At which strain along [001] under uniaxial stress does the volume per atom of Ba3HfTi2O9 (P4/mmm) reach 13.786 Å³, within 0.010 Å³? This is answered by calculations with MACE-MPA-0 in MACE. Only the settings -1, 0, +1 and +2 % can be computed.

We begin at 0 %, which yields 13.726 Å³.

So far the value is too low. It is known that stretching a crystal usually gives it more volume. The search therefore moves to +1 %, with the result 13.790 Å³.

The target is reached within the tolerance after two runs, and the search ends here.